The goal is to find, among 11 crystals of four elements, a crystal with a minimum direct gap of 0.607 eV. A deviation of 0.080 eV is accepted. The minimum direct gap of each candidate is computed separately with r2SCAN in GPAW.

Earlier calculations give the volume per atom for every candidate. The following table lists them.

```
candidate           volume per atom (Å³)
LuYAl2O6 (R3)                      11.19
ZrSnPb2O6 (Fm-3m)                  13.86
TlBiTeSe (R3m)                     32.77
ZrSnSe2S2 (P-4)                    31.09
Sr2TiPbO6 (P4/mmm)                 13.53
Hf2WMoO10 (Pm)                     12.94
LiGaHg2Te4 (I-4)                   32.45
MgZnCd4S6 (P3m1)                   23.88
LiAgGeS3 (P2_1)                    21.41
BaMgAsF (P4/nmm)                   23.43
Mg2ZrSnO6 (Fm-3m)                  12.99
```

Earlier results for crystals of four elements show that those with a larger volume per atom mostly have a smaller minimum direct gap. This trend guides the choice of candidates.

First, Hf2WMoO10 is calculated. The result is 1.414 eV. This is too high. A crystal with a larger volume per atom is next: LiAgGeS3, with 21.41 Å³. It gives 2.123 eV. For LiAgGeS3, the result went the wrong way. The volume per atom alone does not determine the outcome. As the value is above the target, LiGaHg2Te4 is tried next, having a larger volume per atom (32.45 Å³). It yields 0.888 eV. The result exceeds the target. So we choose TlBiTeSe, whose volume per atom is larger at 32.77 Å³. Its result is 0.585 eV. This crystal meets the requirement. The search ends after four runs.